**A wanted mean nearest-neighbour distance for GaInP2 (P-4m2), reached by changing the biaxial strain in the (001) plane**

Goal: the biaxial strain in the (001) plane at which the mean nearest-neighbour distance of GaInP2 (P-4m2) reaches 2.487 Å, within 0.002 Å. Calculations use GFN1-xTB in tblite. The available settings are -1.5, 0, +1.5 and +3 %. No others can be run.

First setting +1.5 %. The value comes out as 2.474 Å.

The result is too low. From physics, stretching a crystal usually moves its atoms apart. That points to +3 % as the next setting. +3 % gives 2.486 Å.

This is close enough. The search is complete after two runs.